Finding the biaxial strain in the (001) plane at which Hf3Ti2NbC6 (C2/m) reaches a target volume per atom

Question: at which biaxial strain in the (001) plane does the volume per atom of Hf3Ti2NbC6 (C2/m) reach 11.632 Å³, within 0.010 Å³? Calculations with PBE in VASP answer it. Runs are possible only at -0.5, 0, +0.5 and +1 %.

The first run, at 0 %, gives 11.550 Å³.

Because stretching a crystal usually gives it more volume, a value that is too low calls for a step toward +0.5 %. That run yields 11.635 Å³. The result is close enough to the target of 11.632 Å³. The search stops here.